# A target effective electron mass among crystals that contain magnesium

Among 14 crystals that contain magnesium, one with an effective electron mass of 0.220 mₑ, within 0.010 mₑ, is wanted. Calculations with PBE in the unnamed code treat one candidate at a time. The table below lists the band gap of each candidate, as known from earlier calculations.

```
candidate	structure	band gap (eV)
MgZn4CdO6	P3m1	0.4
Mg2TiGeO6	R3	3.2
Mg3ZnSe4	P-43m	2.1
MgMnF4	P4/mmm	2.6
MgZnO2	P-4m2	1.9
MgCdSn2O6	R3	1.6
MgMnSe2	Fd-3m	0.9
Mg6Al3GaO12	Cm	3.3
Mg4ZnO5	R-3m	3.2
Mg2Zn2Te3Se	R3m	1.2
Mg2ZnCdSe4	Cm	1.5
Mg6TeSe4S	P3m1	1.5
MgZn3Cd2O6	P31m	0.7
Mg3Cd3Se5S	P3m1	1.1
```

Among crystals that contain magnesium, a larger band gap has mostly gone with a larger effective electron mass in earlier results. The search uses this to choose among the candidates.

The first candidate is MgZnO2. Its effective electron mass comes out as 0.262 mₑ. The value lies above the target. A smaller band gap is called for, and MgCdSn2O6, at 1.6 eV, gives 0.221 mₑ. This meets the target of 0.220 mₑ within the tolerance. The crystal sought has been found after two runs.